For Y2ScInN4 (R3m), the question is which pressure gives a density of 6.387 g/cm³ within 0.020 g/cm³. It is answered with PBEsol calculations, run in VASP. Calculations can be run only at the settings 0, 4, 8 and 16 GPa, so the answer has to be taken from among these values.

The first run, at 0 GPa, gives 6.252 g/cm³.

It is known that pressure raises the density. As the value obtained so far is too low, the search moves to 4 GPa, and the result there is 6.385 g/cm³.

The target, 6.387 g/cm³, is reached within the tolerance, so the search ends.